Calculations with PBE, run in GPAW 26.7.0, can tell us at which strain along a shortest lattice vector under uniaxial stress the minimum direct gap of ZrHfTeO3 (single layer) comes to 0.982 eV, within a tolerance of 0.020 eV. The calculations can only be carried out at a fixed set of settings, namely -1, 0, +1 and +2 %.

The first run, at 0 %, gives 1.329 eV. The value is above the target, but from one run we cannot yet tell which way the setting should change. A second run at -1 % gives 1.441 eV.

That step moved the result away from the target. Turning around, we try +1 % and get 1.193 eV. A straight line through the last two runs reaches the target at about +2.7 %. The nearest available setting is +2 %, which gives 0.991 eV. With this, the target of 0.982 eV is met within the tolerance, and no further runs are needed.